# Determination of the strain along [0001] under uniaxial stress that gives AlN (P6_3/mmc) a specified minimum direct gap

Calculations with B3LYP in VASP are used to find the strain along [0001] under uniaxial stress at which the minimum direct gap of AlN (P6_3/mmc) comes to 5.179 eV, to within 0.020 eV. Prior to these calculations, the structures had been relaxed with PBE. Calculations are available only at -2.4, -1.2, 0, +1.2 and +2.4 %.

The search begins at −2.4 %, where the result is 5.372 eV. A value that is too high at the very edge of the range leaves only one direction open. Accordingly, −1.2 % is tried next, with a result of 5.274 eV.

A straight line through the two most recent results suggests the target near 0.0 %. The closest available setting is at 0 %, and there the value is 5.177 eV. This lies within the tolerance, and no further runs are required.